To settle which biaxial strain in the (001) plane yields a minimum direct gap of 5.490 eV for SiO2 (rutile), within 0.040 eV, a series of PBE+D3(BJ) calculations was run in CP2K 2026.2. Because runs can only be performed at -2.4, -1.2, 0, +1.2 and +2.4 %, the question comes down to choosing among these settings.

The first run, at −1.2 %, gives 5.408 eV.

That is too low, but a single run does not reveal which way to go, so a second run follows at 0 %. It gives 5.202 eV.

That moved away from the target, so the search turns around and tries −2.4 % on the other side, obtaining 5.630 eV.

In the end no setting hits the mark. The neighbouring settings −2.4 % and −1.2 % give results that bracket the target of 5.490 eV, yet neither falls within the tolerance. The closer of the two is −1.2 %, at 5.408 eV, and a straight line between the two results would reach the target at roughly −1.6 %.

The table below lists every run described above, in the order in which it was carried out.

```
strain (%)	minimum direct gap (eV)
-1.2	5.408
0	5.202
-2.4	5.630
```